The 12 crystals that contain tantalum considered here are calculated one at a time with PBEsol in GPAW, until one gives a density of states near the Fermi level of 0.941 states/eV per atom within 0.030 states/eV per atom. Before these calculations, the structures were relaxed with PBE.

The following table gives the known mean atomic mass of every candidate.

| candidate | mean atomic mass (u) |
|---|---|
| TiTaSiGe (Pmmn) | 82.38 |
| TiTaSi2 (P2_1/m) | 71.25 |
| TiTaCuRu (P4mm) | 98.36 |
| TiTa2NbRu4 (Cmmm) | 113.37 |
| Sr2TaBiO6 (P4/mmm) | 66.12 |
| TaWMo (P3m1) | 153.58 |
| TaIrSi2 (Pmn2_1) | 107.33 |
| TaNbN2 (Pmm2) | 75.47 |
| ZrTa3Si4 (Pmm2) | 93.30 |
| TaSi2 (I4/mmm) | 79.04 |
| TaNb2C3 (P-3m1) | 67.13 |
| TaNbC (P3m1) | 95.29 |

The choice is guided by earlier results for crystals that contain tantalum, in which a higher mean atomic mass is mostly accompanied by a higher density of states near the Fermi level.

ZrTa3Si4 is taken first. Its density of states near the Fermi level is 0.468 states/eV per atom.

With the result below the target, TiTa2NbRu4 follows, having a mean atomic mass of 113.37 u, which is higher. Its result is 0.920 states/eV per atom.

With the target of 0.941 states/eV per atom met within the tolerance, the search ends here, after two runs, with this crystal.